# A crystal with a target ionisation energy among films that contain chlorine

Which of 14 films that contain chlorine has an ionisation energy of 4.973 eV, within 0.070 eV? I worked through them one at a time with PBEsol calculations in SIESTA. Earlier calculations give the band gap of each candidate, listed in the table below.

```
candidate,crystal structure,film,band gap (eV)
NaClO4(001),Cmcm,3.6 Å,5.8
Cs2TiCl6(111),Fm-3m,5.9 Å,2.3
Cs2TiPCl(11-20),P-6m2,6.4 Å,0.2
CuAgBrCl(11-20),P3m1,7.9 Å,1.4
CsLi2Cl3(110),Cmcm,7.3 Å,5.8
Rb2LiRhCl6(10-10),P-3m1,11.9 Å,1.6
CuCl(110),zinc blende,3.8 Å,1.9
Li4AgCl5(100),I4/mmm,3.7 Å,3.3
Si4Cl(111),–,"13 Å, H-capped, Cl at the surface",0.8
Cs2SnBrCl5(100),I4mm,3.7 Å,2.8
K2Na3Cl5(100),I4/mmm,8.4 Å,4.6
Cs2TeCl6(111),Fm-3m,18.1 Å,2.5
Cs2TiBr3Cl3(11-20),R3m,7.4 Å,1.9
Na2ClF(110),P4/mmm,8.0 Å,5.2
```

Among films that contain chlorine, a larger band gap has mostly gone with a higher ionisation energy in earlier results. I relied on that when picking candidates. For Cs2TiCl6(111), my first candidate, the ionisation energy is 6.548 eV. With the value too high, the next candidate is Cs2TiPCl(11-20), with a smaller band gap (0.2 eV). It yields 2.542 eV. That is too low. The next candidate has a larger band gap. It is CuCl(110), at 1.9 eV, and it gives 5.019 eV. So this crystal is the answer, after three runs.